It is to be found which of 9 crystals that contain zinc reaches a longitudinal speed of sound of 3.799 km/s to within 0.040 km/s. For this, PET-MAD-S 1.6 calculations in UPET are run on one candidate at a time.

Known values of the mean atomic mass are available for every candidate, as listed here.

```
candidate     structure  mean atomic mass (u)
ScZn4            I4/mmm                 61.30
Zn3Be2Te3SeS         Pm                 70.80
La4Mg3Zn          Im-3m                 86.74
ZnHgTeS             R3m                106.41
Zn3Cd2PbSe6          Cm                 91.83
Ba2ZnAsN         P2_1/m                 85.79
La2MgZn          P4/mmm                 91.88
Zn3CdHgSe5         Imm2                 90.40
RbK3ZnP2            R3m                 47.16
```

Earlier results for crystals that contain zinc show that those with a higher mean atomic mass mostly have a lower longitudinal speed of sound. This trend is used to guide the choice of candidates.

A first calculation was made for La4Mg3Zn, giving 3.392 km/s. The value is too low. The search moves to a lower mean atomic mass. For Zn3Be2Te3SeS, with 70.80 u, the result is 4.333 km/s. From a straight line through the last two points, the target is expected at a mean atomic mass of about 79.85 u. The run was made for Ba2ZnAsN, whose mean atomic mass of 85.79 u is closest, giving 3.836 km/s. Since this crystal meets the target, it is taken as the result of the search, which required three runs.